Target: a formation energy of -0.42 eV/atom within 0.03 eV/atom, among 8 crystals that contain titanium. Each candidate is calculated in turn with PBE in Quantum ESPRESSO 7.5. Values of mean nearest-neighbour distance for the candidates, taken from earlier calculations:

```
candidate     structure  mean nearest-neighbour distance (Å)
TiAlCoCu           P4mm                                 2.52
Ti3AlC2        P6_3/mmc                                 2.23
Ti3Nb        Cu3Au type                                 2.92
TiAl2Ag           I-4m2                                 2.78
TiTaC2             P2/m                                 2.18
Ti2Co3Si3Ge        Amm2                                 2.38
MgTiAlInN4         P3m1                                 2.02
Zr2HfTiS8          C222                                 2.48
```

The choice is guided by earlier results for crystals that contain titanium: where the mean nearest-neighbour distance is larger, the formation energy is mostly higher as well. The first candidate is TiAlCoCu, with a formation energy of -0.34 eV/atom. To bring the value down, Ti2Co3Si3Ge with a smaller mean nearest-neighbour distance (2.38 Å) is calculated next: -0.43 eV/atom. With the result inside the tolerance of the target, this crystal is the one sought. The search took two runs.